Adjusting biaxial strain in the (001) plane to reach a target mean nearest-neighbour distance for Fe7Co (Im-3m)

Which biaxial strain in the (001) plane gives Fe7Co (Im-3m) a mean nearest-neighbour distance of 2.4130 Å, within 0.0020 Å? Each run is a PBEsol calculation in VASP. Runs are limited to -2.4, -1.2, 0, +1.2 and +2.4 %.

First run at +2.4 %: 2.4430 Å. The last result is too high, and stretching a crystal usually moves its atoms apart. The next run therefore uses 0 % and gives 2.4214 Å. The last two points put the target near -0.9 % on a straight line. Run at -1.2 %, the nearest available, gives 2.4124 Å. That lies close enough to the target of 2.4130 Å, and the search stops here after three runs.